Objective: find the biaxial strain in the (0001) plane at which the minimum direct gap of KBe2BO3F2 (R32) reaches 6.020 eV within 0.006 eV. Each run is a PBE calculation in VASP 6.6.1. Runs are available only at the following settings: -2.25, -1.5, -0.75 and 0 %.

The first run is made at 0 % and gives 6.044 eV. The initial run, at the outermost available setting, gave a value that is too high. One side of the range is left. -0.75 % is tried next and yields 6.021 eV. This is within the tolerance, and the search ends.